**Finding the pressure that gives CuGe3Te4 (Cmmm) its target mean nearest-neighbour distance**

The question for CuGe3Te4 (Cmmm) is at which pressure its mean nearest-neighbour distance reaches 2.8598 Å, within 0.0050 Å. We are answering it with PBE calculations in VASP. For now, the set of settings we can run is limited to 0, 2, 4, 6 and 8 GPa.

First up is the run at 6 GPa, which gives 2.8043 Å. Our current value is too low, and pressure usually brings the atoms closer together. That tells us which side to search, so the next setting was 4 GPa, giving 2.8294 Å.

From the last two points, a straight line hits the target at roughly 1.6 GPa. The closest setting on offer is 2 GPa, with a result of 2.8582 Å. That is within the tolerance, so the search ends here after three runs.